We're looking through 13 crystals that contain lutetium for a band gap of 3.56 eV, with a tolerance of 0.20 eV. The band gap of each candidate is calculated with LDA in FLEUR MaX-R8.1 as we go. For the structures, we used ones already relaxed with PBEsol, a separate method from the one used here.

For every candidate, we already know the mean atomic mass, listed here:

```
candidate,structure,mean atomic mass (u)
LuTaO4,P-4m2,70
LuYO3,R-3c,62
La5LuO9,R3,68
LuNiSb,half-Heusler,118
LuWO4,Cmmm,70
LuInPd2,Heusler,126
LaLuO3,R-3c,72
LuRu,CsCl type,138
Lu2ScInN4,I-4m2,71
LuVCd,I4mm,113
LuScO3,P2_1/m,54
LuAlO3,P2_1/m,50
LuC2,I4/mmm,66
```

We can lean on earlier results here. For crystals that contain lutetium, a higher mean atomic mass mostly comes with a smaller band gap.

First up is LuVCd, at 0.00 eV.

This undershoots. The search turns to LuScO3, whose mean atomic mass is lower at 54 u. The result is 3.68 eV.

So the search is over, since this crystal is the one being looked for.